**A target change in volume per atom among point defects in crystals that contain oxygen**

A change in volume per atom of 6.470 %, within 0.200 %, is the target for a search among 9 point defects in crystals that contain oxygen. Each candidate is calculated in turn with LDA in VASP 6.6.1.

Values of distance to the site's neighbours from earlier calculations are available for all candidates. They are given below.

| candidate | crystal structure | defect | mean distance to neighbours (Å) |
|---|---|---|---|
| Ag2O | Pn-3m | H-doped, cell of 24 atoms | 1.86 |
| Ta2O5 | Cmmm | 25% Zr | 2.07 |
| CuO | P4_2/mmc | N-doped, cell of 32 atoms | 1.87 |
| ScIn3O6 | R3 | Zn-doped, cell of 40 atoms | 2.11 |
| AlGaO3 | R3c | 16.7% F | 2.15 |
| MgZn2O3 | P3m1 | 12.5% Ni | 1.93 |
| KNbO3 | Pm | Hf-doped, +2.25% biaxial strain in the (001) plane, cell of 30 atoms | 2.07 |
| PbO2 | Pbcn | Sb-doped, cell of 24 atoms | 2.02 |
| TiSnO4 | I-4m2 | Ga-doped, cell of 30 atoms | 2.04 |

The choice is guided by earlier results for point defects in crystals that contain oxygen, in which a larger distance to the site's neighbours mostly came with a larger change in volume per atom.

The change in volume per atom of Hf-doped KNbO3, taken first, comes out as 0.992 %. As the last value lies below the target, AlGaO3 with 16.7% F, with a larger distance to the site's neighbours of 2.15 Å, follows. It yields 6.348 %. This crystal is therefore the one sought, and the search ends after two runs.